This search finds the pressure that gives Al3Ni2 (P-3m1) a volume per atom of 13.117 Å³, within 0.030 Å³. Each run is a PBEsol calculation in VASP. Calculations are available only at 0, 2, 4 and 6 GPa.

The first run, at 0 GPa, gives 13.491 Å³. So far the result is too high. Because pressure lowers the volume per atom, the search moves to 2 GPa. The result there is 13.308 Å³.

Drawing a straight line through the last two points puts the target near 4.1 GPa. At 4 GPa, the nearest available setting, the value is 13.137 Å³. Result: 4 GPa, giving 13.137 Å³, which meets the target after three runs.